### How to pick, from crystals that contain titanium, a crystal with a chosen longitudinal speed of sound

Here we search 12 crystals that contain titanium for one with a longitudinal speed of sound of 5.5 km/s, with a tolerance of 0.1 km/s. Each step is a MACE-MPA-0 calculation in MACE for a single candidate. From earlier calculations, we already know the volume per atom of each candidate. They are listed here.

| candidate | structure | volume per atom (Å³) |
|---|---|---|
| HfTiN2 | P4/nmm | 10.79 |
| Ti2Ta4N3 | C2/m | 13.13 |
| HfTiSe4 | Pc | 21.81 |
| Ti3Mo2N5 | I4/mmm | 9.75 |
| TiVC | P4/nmm | 11.54 |
| TiMnN | I-4m2 | 11.39 |
| HfTiC | R3m | 14.73 |
| Zr2TiNbN4 | Pmmm | 11.35 |
| TiTaSi2 | R-3m | 16.32 |
| TiAlIr2 | P4/mmm | 14.50 |
| Ba3TiSn2O9 | P4/mmm | 14.11 |
| Hf2TiCN2 | I4mm | 11.27 |

When we look at earlier results for crystals that contain titanium, a larger volume per atom tends to go with a lower longitudinal speed of sound. That gives us a sensible way to choose.

To begin, we take HfTiN2, which gives 6.7 km/s.

The result is above the target. Following the rule of thumb, we move to a larger volume per atom and choose Ti2Ta4N3 (13.13 Å³), which gives 5.9 km/s.

From a linear estimate through the last two points, the target lay near a volume per atom of 14.30 Å³. The nearest candidate left was Ba3TiSn2O9, with 14.11 Å³. Its result was 6.2 km/s.

With Ba3TiSn2O9, the search moved away from the target despite the rule of thumb. The volume per atom does not decide everything, and we continue. We are above the target, so we go to TiTaSi2, whose volume per atom of 16.32 Å³ is larger. This gives 5.6 km/s.

We are now close enough to the target of 5.5 km/s, and this crystal is the one we wanted.